# TiSiC2 (P3m1): setting minimum direct gap by biaxial strain in the (0001) plane

Search over biaxial strain in the (0001) plane for TiSiC2 (P3m1). Target minimum direct gap: 0.787 eV ± 0.008 eV. Method AM05, program SIESTA 5.4.2. All structures were relaxed with PBEsol before these calculations. The available settings are -0.8, 0, +0.8 and +1.6 %, and no others can be run.

Run 1: +0.8 %, result 0.736 eV.

Too low, and the direction is not yet known. Second run at +1.6 %: 0.782 eV. This is within tolerance of the target, so the search ends.